This section searches for the biaxial strain in the (010) plane that gives BN (Fmm2) a mean nearest-neighbour distance of 1.416 Å, within 0.003 Å, using rev-vdW-DF2 in VASP 6.6.1. The available settings are -3.6, -2.4, -1.2 and 0 %. Calculations at any other setting cannot be requested.

The first run, at 0 %, gives 1.449 Å.

The current value is too high. Since stretching a crystal usually moves its atoms apart, the next setting has to lie on the side that corrects this, which is -2.4 %. It gives 1.414 Å. With that, the target is reached within the tolerance and the workflow stops.